To find a maximum zone-centre phonon frequency without LO shift of 156.7 cm⁻¹, within 20.0 cm⁻¹, among 12 crystals of four elements, we evaluate the candidates one at a time with PBE in GPAW 26.7.0.

The table below collects the volume per atom of every candidate, taken from earlier calculations.

```
candidate,structure,volume per atom (Å³)
ScInHgC2,P-4m2,18.2
BeCd3Se2S2,P3m1,24.6
TaFePb2O6,Fm-3m,13.2
GaIn2Sb2As,P3m1,31.8
Ca2TiSnO6,Pmm2,13.0
LiCuHgI4,P222,37.0
GaCuTeSe,Cc,25.4
NaCaLaBr6,P312,34.8
LiZnFe2As2,P4mm,14.5
ScCuSO,Pmm2,15.0
LiCrAsCl,P3m1,18.1
ScZnAlPd,F-43m,16.3
```

Among crystals of four elements, a larger volume per atom mostly goes with a lower maximum zone-centre phonon frequency without LO shift, as earlier results show. The search uses this to pick candidates. We begin with ScZnAlPd and obtain 250.2 cm⁻¹. To bring the result down, the next candidate is ScInHgC2, whose volume per atom of 18.2 Å³ is larger. It gives 387.6 cm⁻¹. The result for ScInHgC2 moves away from the target, against the rule of thumb, so the volume per atom is not all that matters. The search goes on. Since the value is too high, the search moves to GaCuTeSe, whose volume per atom is larger at 25.4 Å³. Its result is 224.2 cm⁻¹. Since the value is too high, the search moves to GaIn2Sb2As, whose volume per atom is larger at 31.8 Å³. Its result is 232.9 cm⁻¹. The result for GaIn2Sb2As runs against the rule of thumb and moves away from the target. Since the volume per atom is not the whole story, the search carries on. To bring the result down, the next candidate is NaCaLaBr6, whose volume per atom of 34.8 Å³ is larger. It gives 164.6 cm⁻¹. This crystal is the one the search looks for, so the search ends.